At which pressure does the mean nearest-neighbour distance of GaAgTe2 (I-42d) come to 2.6691 Å? We accept results within 0.0020 Å. The calculations use MS0 in VASP 6.6.1. Only the following settings are possible for the runs: 0, 0.5, 1 and 2 GPa.

We start at 0.5 GPa. The result is 2.6608 Å. It is known that pressure usually brings the atoms closer together. The current value is too low, so the next setting was 0 GPa. This run gave 2.6696 Å.

This result is within the tolerance. The search took two runs in total. Between the runs, interpolation gives about 0.028 GPa for exactly 2.6691 Å.